Ga4In4Se7S (P3m1): adjusting biaxial strain in the (0001) plane to reach a given density

The task in this entry is to find the biaxial strain in the (0001) plane at which the density of Ga4In4Se7S (P3m1) comes to 5.165 g/cm³, with a tolerance of 0.010 g/cm³. I use SevenNet-l3i5+D3(BJ) in SevenNet 0.13.0. Calculations can be done at -1.5, -0.75, 0, +0.75 and +1.5 % and at no other settings.

At +0.75 % the result is 5.065 g/cm³. With the value too low at this point, I use the fact that stretching a crystal usually lowers its density. Accordingly I run 0 % next, which gives 5.116 g/cm³.

A straight line through the last two runs reaches the target at about -0.72 %. The nearest setting available is -0.75 %, which gives 5.168 g/cm³. The result falls inside the tolerance, and I stop the search at this point.